This workflow searches 13 crystals that contain aluminium for a mean nearest-neighbour distance of 2.356 Å, accepting results within 0.020 Å. Each candidate is calculated in turn with PET-OMAD-S in UPET. The table below gives the known mean atomic mass of every candidate.

```
candidate          mean atomic mass (u)
ZrTaAl2 (P4/mmm)                     82
Al2AsP (Ima2)                        40
Al4SbAs2P (I-4)                      51
Al2B3N5 (R3m)                        16
Al2GaP3 (I-4m2)                      36
Al5GaAsP5 (Pmm2)                     36
BaAl4 (I4/mmm)                       49
AlGaPN (I-4m2)                       35
AlCuAg2 (P4/mmm)                     77
AlGa3SbAsP2 (R3m)                    62
Zr2Al3Sn3 (P-4m2)                    77
LaTiAl4 (P6/mmm)                     49
Y6AlInN8 (C2/m)                      49
```

The choice of candidate is guided by earlier results for crystals that contain aluminium: in these, the mean atomic mass and mean nearest-neighbour distance mostly rise together, so a higher mean atomic mass points to a larger mean nearest-neighbour distance. First, AlCuAg2 is calculated, giving 2.750 Å. Since the value is too high, Al4SbAs2P is tried next because of its lower mean atomic mass of 51 u. Its result is 2.445 Å. Drawing a straight line through the two most recent results points to a mean atomic mass near 43 u. We therefore try Al2AsP (40 u) and obtain 2.394 Å. Linear estimate for the mean atomic mass at the target: about 32 u. Nearest remaining candidate: AlGaPN, at 35 u, giving 2.280 Å. Since the value is too low, Al2GaP3 is tried next because of its higher mean atomic mass of 36 u. Its result is 2.363 Å. That matches the target within the tolerance, and the search stops.